# Setting the electron affinity of Sn (diamond) by thickness of a hydrogen-capped film with (110) faces

Which thickness of a hydrogen-capped film with (110) faces gives Sn (diamond) an electron affinity of 4.473 eV? A deviation of up to 0.040 eV is accepted. The electron affinity is calculated with PBE in Quantum ESPRESSO. The available settings are 4.7, 7, 9.4 and 11.7 Å. No others can be computed.

A first calculation at 4.7 Å gives 3.722 eV. The value from the first run is too low. That run used an extreme setting, so every remaining setting lies on one side. We try 7 Å next and get 4.011 eV.

The direction was right, the step too small. Next is 9.4 Å, which gives 4.274 eV. The value is still short of the target, though moving the right way. The next run, at 11.7 Å, gives 4.447 eV. This is within the tolerance. The search ends.

The following table gathers the runs above in the order made.

```
thickness (Å)  electron affinity (eV)
4.7                             3.722
7                               4.011
9.4                             4.274
11.7                            4.447
```